Finding the biaxial strain in the (0001) plane that gives Co4Si3Ge (R3) a chosen in-plane stress

Our target is an in-plane stress of -6.370 GPa for Co4Si3Ge (R3), within 0.600 GPa. We vary the biaxial strain in the (0001) plane and calculate each setting with PBE in GPAW 26.7.0. We treat the settings as a discrete list: -1.5, -0.75, +0.75 and +1.5 %. A run at any value outside this list is not possible.

We begin at +0.75 %, which gives 2.698 GPa. The value so far is too high. Since more stretching needs more tensile stress, we move to -0.75 %, which gives -2.923 GPa.

The last two runs, joined by a straight line, put the target at about -1.67 %. We take -1.5 % as the nearest setting and find -5.955 GPa. With this value inside the tolerance, the search is complete after three runs.